Goal: find the biaxial strain in the (0001) plane that brings the electron mean free path at 300 K of Ru (hcp) to 8.87 nm, give or take 0.09 nm. Method: PBEsol, code: the unnamed code. Runs are possible only at 0, +1, +2 and +3 %.

Our first setting is 0 %. It gives 9.04 nm.

The first run sat at one end of the available range and came out too high, so only settings on one side remain. The next run uses +1 % and gives 8.61 nm.

Between the neighbouring settings 0 % and +1 % the result passes through 8.87 nm, but neither run lands within the tolerance. The nearest is 0 % with 9.04 nm. A straight line between the two results puts the crossing at about +0.4 %. No setting is found.